Using VASP 6.6.1 at the revTPSS level, I search 10 crystals of space group R3m that contain nitrogen for a band gap of 1.567 eV, with a tolerance of 0.060 eV, calculating one candidate at a time.

Earlier calculations give the mean nearest-neighbour distance for each candidate, as summarised below.

```
candidate  mean nearest-neighbour distance (Å)
TiRuCN                                  2.0352
BaSrIN                                  2.9154
InAlN2                                  1.9788
BaSrBrN                                 2.8455
Sc3AlInN5                               2.2142
TiVCN                                   2.0829
TiTaCN                                  2.1598
HfTiCN                                  2.1987
TiNbCN                                  2.1577
Y3AlInN5                                2.3322
```

For crystals of space group R3m that contain nitrogen, earlier results indicate that the band gap is mostly larger where the mean nearest-neighbour distance is larger. This guides my choice.

I begin with Sc3AlInN5 and find a band gap of 0.895 eV.

Too low. A crystal with a larger mean nearest-neighbour distance comes next, namely Y3AlInN5 at 2.3322 Å, which gives 0.982 eV.

The value lies below the target, so I select BaSrBrN, with a larger mean nearest-neighbour distance of 2.8455 Å. I find 1.564 eV.

The value agrees with 1.567 eV within the tolerance, so this crystal is the answer to the search.